## The formation energy of crystals of space group R32 that contain nitrogen: finding a match to a target

The task: find which of 13 crystals of space group R32 that contain nitrogen reaches a formation energy of -0.3538 eV/atom, within 0.0300 eV/atom, calculating one candidate at a time with MACE-MPA-0 in MACE. Known values of volume per atom from earlier calculations:

| candidate | volume per atom (Å³) |
|---|---|
| Ta2MoN3 | 10.6 |
| Ta2WN3 | 10.5 |
| Nb3CN2 | 11.2 |
| Zr3CN | 15.1 |
| CrMo2N3 | 9.4 |
| Sc5BN6 | 12.6 |
| Ta3CN2 | 11.2 |
| TaW2N3 | 10.2 |
| Zr3Hf3C2N2 | 14.7 |
| Hf3CN | 14.4 |
| Ta2NbN3 | 10.9 |
| TaNb2N3 | 10.9 |
| Ta3C2N | 11.4 |

In earlier results for crystals of space group R32 that contain nitrogen, volume per atom and formation energy mostly move in opposite directions, a larger volume per atom coming with lower values of formation energy. The next candidate is chosen accordingly.

1. First comes Sc5BN6, which gives -1.5211 eV/atom.
2. Too low. Moving to a smaller volume per atom, the next candidate is CrMo2N3 (9.4 Å³), which yields -0.3681 eV/atom.

The search therefore ends here with the crystal sought.